Problem: at which strain along [010] under uniaxial stress does the uniaxial stress of Si5Ge6Sn (Pmm2) reach -1.0 GPa, within 0.1 GPa? I answer this with SevenNet-0 calculations in SevenNet 0.13.0. Only the following settings can be computed: -1.5, -0.75, +0.75 and +1.5 %.

The first run, at +0.75 %, gives 0.5 GPa. So far the value is too high. From physics, more stretching needs more tensile stress. I therefore continue with -0.75 %, and the result is -0.5 GPa. The straight line through the last two runs crosses the target at about -1.50 %. I therefore calculate at -1.5 %, the nearest setting, which yields -1.1 GPa. I am now within the tolerance of the target and stop after three runs.